Candidates for a target Young's modulus among crystals of three elements

The search covers 12 crystals of three elements. Target: a Young's modulus of 155.9 GPa, tolerance 5.0 GPa. Each candidate is calculated separately with SevenNet-0+D3(BJ) in SevenNet.

Candidate volumes per atom from earlier calculations are tabulated below.

```
candidate  structure  volume per atom (Å³)
RbKS          P4/nmm                  33.0
Al2SbAs        P-4m2                  25.6
K2NiO2        I4/mmm                  19.7
In3As2P        I-4m2                  27.3
In6BSb7           R3                  31.7
ZrHf4S10        C2/m                  21.5
BaSeS             Cc                  30.9
AlGaSe3           Cm                  22.2
AlInO3            Cm                  11.2
CaWS4         I4_1/a                  23.3
Li8GeO6          R-3                   7.9
Al2InAs3        Imm2                  24.5
```

Guide for crystals of three elements: a larger volume per atom mostly means a lower Young's modulus, according to earlier results.

Al2InAs3 is calculated first. Its Young's modulus is 65.4 GPa. The result is below the target, so the next candidate has a smaller volume per atom: Li8GeO6, at 7.9 Å³. It gives 158.1 GPa. This is the crystal sought, and the search ends.